The task is to find, among 11 crystals that contain silicon, one with a longitudinal speed of sound of 4.2 km/s (within 0.1 km/s). Candidates are calculated one by one using MACE-MPA-0 in MACE 0.3.16.

Here is the mean nearest-neighbour distance of each candidate, from earlier calculations.

```json
[
  {"candidate": "Pd4SiGe (P-6)", "mean nearest-neighbour distance (Å)": 2.5022},
  {"candidate": "Ir3SiO8 (Immm)", "mean nearest-neighbour distance (Å)": 1.8839},
  {"candidate": "CoPt3Si4 (I4mm)", "mean nearest-neighbour distance (Å)": 2.3974},
  {"candidate": "Si5GeSn2 (Cm)", "mean nearest-neighbour distance (Å)": 2.4579},
  {"candidate": "Pt6SiGe3 (C2/m)", "mean nearest-neighbour distance (Å)": 2.5632},
  {"candidate": "Na2BeSiO4 (Pc)", "mean nearest-neighbour distance (Å)": 1.8211},
  {"candidate": "Si2Ge (I-4m2)", "mean nearest-neighbour distance (Å)": 2.3918},
  {"candidate": "NiPd2IrSi4 (Pm)", "mean nearest-neighbour distance (Å)": 2.3920},
  {"candidate": "FeSi (CsCl type)", "mean nearest-neighbour distance (Å)": 2.3638},
  {"candidate": "YNbSiGeO8 (I-4m2)", "mean nearest-neighbour distance (Å)": 1.7853},
  {"candidate": "RuMoSi (half-Heusler)", "mean nearest-neighbour distance (Å)": 2.5277}
]
```

We can use a trend seen before in crystals that contain silicon: a larger mean nearest-neighbour distance mostly comes with a lower longitudinal speed of sound. It points to the next candidate.

First up is YNbSiGeO8, with a longitudinal speed of sound of 7.8 km/s.

The result is too high. We move to RuMoSi, whose mean nearest-neighbour distance is larger at 2.5277 Å, and get 6.6 km/s.

That is above the target. A crystal with a larger mean nearest-neighbour distance should help, so Pt6SiGe3 (2.5632 Å) is next, giving 4.2 km/s.

That fits the target of 4.2 km/s. The crystal is found after three runs.